# Tuning the density of Ca3In2As4 (Pnnm) by biaxial strain in the (010) plane

This search looks for the biaxial strain in the (010) plane at which Ca3In2As4 (Pnnm) has a density of 4.33 g/cm³, within 0.02 g/cm³. Each run uses MACE-MPA-0 in MACE. Runs are available only at -3, -1.5, 0, +1.5 and +3 %.

Run one is at +1.5 % and gives 4.42 g/cm³. So far the result is too high. Because stretching a crystal usually lowers its density, the search moved to +3 %. That run gave 4.33 g/cm³. This value lies close enough to the target of 4.33 g/cm³. The search is complete.